This brief records a search for the biaxial strain in the (100) plane that brings the band gap of LuScTa2O8 (P2) to 4.773 eV, to within 0.004 eV, using LAK as implemented in VASP 6.6.1. Prior to these calculations, all structures were relaxed using r2SCAN. Only the settings -0.75, 0, +0.75 and +1.5 % are accessible to the calculations.

The run at 0 % returns 4.833 eV. Being too high, the result calls for a second run to establish the direction. At +0.75 %, the value is 4.804 eV. From the last two runs, a linear estimate puts the target at approximately +1.55 %. The nearest setting that can be used is +1.5 %, which gives 4.775 eV. The target is thereby reached within the tolerance, which ends the search after a total of three runs.